### Finding the strain along [0001] under uniaxial stress that gives ZnHgS2 (P3m1) a chosen band gap

At which strain along [0001] under uniaxial stress does the band gap of ZnHgS2 (P3m1) reach 0.49 eV, within 0.01 eV? We answer this with PBE calculations in GPAW. We can run the calculation only at -1.6, -0.8, 0, +0.8 and +1.6 %.

The search opens with a run at 0 %. It yields 0.43 eV. The result lies below the target. Since a single run does not show the direction, we try -0.8 % next and obtain 0.46 eV.

From a linear estimate through the last two points, the target lies at about -1.60 %. At -1.6 %, the closest available setting, the calculation gives 0.49 eV. With 0.49 eV at -1.6 %, we reach the target. The search takes three runs in all.

The table below collects the runs just described and keeps the order in which they were carried out.

| strain (%) | band gap (eV) |
|---|---|
| 0 | 0.43 |
| -0.8 | 0.46 |
| -1.6 | 0.49 |